Finding a crystal with a chosen ionisation energy among sheets that contain zirconium

Out of 10 sheets that contain zirconium, we look for one with an ionisation energy of 6.71 eV, within 0.03 eV, and compute the ionisation energy one candidate at a time with r2SCAN in VASP 6.6.1. Before these calculations, we relax the crystal structures with a different method, PBE+D3(BJ).

Earlier calculations already give the band gap of each candidate, so we list them here.

```
candidate                     form  band gap (eV)
ZrSe2                     4 layers          0.501
ZrP2H2O6              single layer          4.904
ZrHf2S6                   2 layers          1.401
ZrSnSe3S              single layer          1.070
ZrNCl                     2 layers          2.122
ZrTiN2Cl2             single layer          1.452
ZrSnS4                    4 layers          0.318
Zr2Hf2Se3S5               2 layers          0.864
ZrS2         turned 180°, S over S          1.264
ZrHf2Se3S3            single layer          0.965
```

Here the band gap helps us. For sheets that contain zirconium, earlier results show that a larger band gap mostly means a higher ionisation energy, so we pick candidates accordingly.

1. First up is ZrP2H2O6. It comes out at 6.87 eV.
2. Since we're above the target, we try ZrTiN2Cl2, with its smaller band gap of 1.452 eV. It gives 6.99 eV.
3. That goes against the rule of thumb: ZrTiN2Cl2 takes us away from the target. Clearly band gap isn't the whole story, so we continue. Since we're above the target, we try ZrSe2, with its smaller band gap of 0.501 eV. It gives 5.82 eV.
4. If we draw a straight line through the last two points, the target sits near a band gap of 1.224 eV. The closest remaining candidate is ZrS2, at 1.264 eV, and it gives 6.70 eV.

So this is the crystal we are looking for, and we stop after four runs.